Finding the biaxial strain in the (0001) plane that gives WS2 (P6_3/mmc) a set electronic permittivity

At which biaxial strain in the (0001) plane does WS2 (P6_3/mmc) reach an electronic permittivity of 11.88, within 0.02? PBE+D3(BJ) calculations in the unnamed code answer this. Only the settings -2, -1, 0, +1 and +2 % are available for runs.

The run at 0 % comes out at 11.63. The value falls short of the target. A second run at +2 %, to find the direction, gives 11.89. The result is close enough to 11.88, so the search is complete after two runs.